We determine the pressure for which the volume per atom of NaHF2 (R-3m) equals 10.962 Å³ within 0.100 Å³, and we do so by running PBEsol calculations in VASP. We can only run the calculations at 0, 2, 4 and 6 GPa.

We begin with a run at 0 GPa, which gives 11.917 Å³. So far the result is too high. We know that pressure lowers the volume per atom. This points to 4 GPa, which yields 10.772 Å³. The runs at 0 GPa and 4 GPa fall on opposite sides of the target. We try 2 GPa in between and get 11.273 Å³. The target of 10.962 Å³ lies between the results for 2 GPa and 4 GPa, two neighbouring settings, but neither result falls within the tolerance. The closest is 4 GPa, with 10.772 Å³. A straight line between the two results reaches the target at about 3.2 GPa.